Which of these 10 crystals of space group Pm-3m has a mean nearest-neighbour distance of 3.172 Å, within 0.040 Å? Each candidate is calculated in turn, with PET-MAD-S 1.6 in UPET 0.3.1. Candidates and their known mean atomic mass:

```
candidate  mean atomic mass (u)
As                           75
Ba3GeSe4                    100
Ta3MoC4                      86
CaPb3F8                      68
GeSn3Te4                    117
Na4Br3Cl                     46
Al3InN4                      31
Cd3HgO4                      75
Ca3SiO                       33
Y4PTe3                       96
```

In crystals of space group Pm-3m, the mean nearest-neighbour distance is mostly larger where the mean atomic mass is higher. Earlier results show this, and we use it to choose.

The first candidate is Ca3SiO. Its mean nearest-neighbour distance comes out at 2.540 Å. Since the result is too low, the next candidate has a higher mean atomic mass. This is As, with 75 u. Its result: 2.712 Å. The value falls short. The choice moves to a higher mean atomic mass: GeSn3Te4, at 117 u. It gives 3.148 Å. This crystal matches the target 3.172 Å. The search stops after three runs.